We search for the biaxial strain in the (0001) plane that gives Zn4TeSe2S (P3m1) a band gap of 0.913 eV within 0.008 eV. The band gap is calculated with r2SCAN in GPAW 26.7.0. Only the settings -2, -1, 0, +1 and +2 % are available for calculation.

Run 1 is at 0 % and gives 0.873 eV.
This is below the target. Since one run gives no direction, a second is made at +2 %. The result is 0.935 eV.
A straight line through the last two runs reaches the target at about +1.3 %. The nearest available setting is +1 %, which gives 0.908 eV.
This is within the tolerance. The search is complete.